# Screening of crystals of space group C2/m for a target Sommerfeld coefficient

One of 10 crystals of space group C2/m is to be identified whose Sommerfeld coefficient comes to 1.900 mJ/(K²·mol of atoms), within 0.050 mJ/(K²·mol of atoms). The candidates are calculated in turn with PBEsol+DMFT in w2dynamics. The structures used here are those obtained earlier by relaxation with r2SCAN. The DMFT results are for the paramagnetic state at 600 K.

The following table lists the candidates together with their quasiparticle mass enhancement, taken from earlier calculations.

```
candidate   mass enhancement
Co2Ni4Pt3               2.48
NiCuAg2Sn4              1.05
Al2NiCu3O6              1.05
MoP2                    1.06
NiCuAu2Sn4              1.06
Al4CuRu                 1.07
Ga3WMo2O12              1.50
Co2NiCuSn4              1.31
CrP2                    1.16
MoAs2                   1.08
```

For crystals of space group C2/m, previous calculations indicate that the Sommerfeld coefficient is mostly larger where the quasiparticle mass enhancement is larger. The candidates are selected on this basis.

For NiCuAg2Sn4, the first candidate, the calculation gives 0.885 mJ/(K²·mol of atoms). The result falls short of the target. The next candidate is therefore CrP2, whose quasiparticle mass enhancement is larger at 1.16. Its result is 0.716 mJ/(K²·mol of atoms). Contrary to expectation, the calculation for CrP2 moves the result away from the target. The quasiparticle mass enhancement is therefore not decisive by itself. The search is continued. Since the value is too low, the search moves to a larger quasiparticle mass enhancement and takes Co2NiCuSn4 (1.31), which yields 1.898 mJ/(K²·mol of atoms). The crystal sought has thereby been found, after three runs in total.